# Choosing the biaxial strain in its plane that gives ScInTe2S (single layer) a target minimum optical phonon frequency

At which biaxial strain in its plane does ScInTe2S (single layer) reach a minimum optical phonon frequency of 28.22 cm⁻¹, within 0.60 cm⁻¹? This is answered with LDA calculations in CP2K 2026.2. Only the settings -2, -1, 0, +1 and +2 % are available for calculation.

The search starts at -2 %, which gives 29.66 cm⁻¹. A value that is too high at the end of the range leaves only one direction open. This was the case for the first run. The next run used -1 %. The calculation gave 28.05 cm⁻¹. This is within the tolerance. The search is complete. An interpolation between the runs gives about -1.11 % for exactly 28.22 cm⁻¹.